A worked search: formation energy across crystals of three elements

Our question: which of 10 crystals of three elements has a formation energy of -0.32 eV/atom, within 0.07 eV/atom? We calculate the formation energy for one candidate at a time, with SevenNet-0 in SevenNet 0.13.0. Before we start, here is the mean nearest-neighbour distance of each candidate, taken from earlier calculations.

```
candidate  structure  mean nearest-neighbour distance (Å)
Zr2CN           C2/c                                 2.31
NbCuO3          R-3c                                 2.00
Ge2OF5          C2/m                                 1.85
NbAl10Mo         R-3                                 2.78
CuRh2Mo2        I4mm                                 2.70
Cd7HgSe8          Cm                                 2.69
Mg3GaN         Pm-3m                                 2.35
Hf5CN4          R-3m                                 2.26
Zn2Al2O5    P6_3/mmc                                 1.94
Y4P3S          Pm-3m                                 2.82
```

Among crystals of three elements, a larger mean nearest-neighbour distance mostly goes with a higher formation energy. This guides our choice.

Our first calculation is for Zn2Al2O5. It gives -2.26 eV/atom. Since the value is too low, a crystal with a larger mean nearest-neighbour distance is chosen next. This is NbAl10Mo, with 2.78 Å, and it gives -0.30 eV/atom. That is our crystal. In total we made two runs.